## Finding a wanted effective electron mass among crystals of space group C2

I used GLLB-SC in GPAW to find which of 9 crystals of space group C2 reaches an effective electron mass of 1.384 mₑ. The tolerance was 0.040 mₑ, and each run covered one candidate. Before these calculations, the structures were relaxed with PBEsol.

Earlier calculations give the band gap of each candidate. Here they are:

\begin{tabular}{lr}
\hline
candidate & band gap (eV) \\
\hline
BiSbS3 & 1.685 \\
BiSbTe3 & 0.346 \\
SiGeO4 & 7.636 \\
SiO2 & 10.295 \\
TiGe2O6 & 6.996 \\
ZrSi2GeO8 & 7.915 \\
LiAgP2S6 & 2.493 \\
Al6SbAs2P3 & 1.833 \\
BiSbSe3 & 1.001 \\
\hline
\end{tabular}

The choice was guided by earlier results for crystals of space group C2. In those, a larger band gap mostly came with a larger effective electron mass. I started with BiSbTe3, which gives 0.517 mₑ. That is too low. So the next candidate has a larger band gap: TiGe2O6, at 6.996 eV. It gives 1.369 mₑ. So this is the crystal that meets 1.384 mₑ.